**A target formation energy among crystals that contain molybdenum**

Which of these 10 crystals that contain molybdenum reaches a formation energy of −0.5435 eV/atom? A miss of up to 0.0200 eV/atom is allowed. We compute the formation energy of one candidate after another, using PBE in CP2K 2026.2. The table below gives the known mean atomic mass of each candidate.

```
candidate     structure  mean atomic mass (u)
Mo2TeS3            Ima2                    69
RuMo            WC type                    99
TiMoGe2            P4mm                    72
Ti2NbMoSi8         C222                    42
WMoSi4           P4/nmm                    65
WMo3N4            P-3m1                    66
TaWMoAs2P            Cm                   107
RuMo          CsCl type                    99
MoN         zinc blende                    55
HfMoO5               Pm                    51
```

For crystals that contain molybdenum, earlier results link mean atomic mass and formation energy. Where the mean atomic mass is higher, the formation energy is mostly higher too. That steers the search.

Our first choice is WMoSi4. The calculation gives −0.4226 eV/atom. Too high. The next candidate should have a lower mean atomic mass. We take MoN (55 u), which gives −0.1037 eV/atom. MoN does not follow the rule of thumb. Its result is further from the target. Other things besides the mean atomic mass matter, so we press on. A lower mean atomic mass should bring the value down. So we try Ti2NbMoSi8, at 42 u. The result is −0.5331 eV/atom. That matches −0.5435 eV/atom. The search ends after three runs.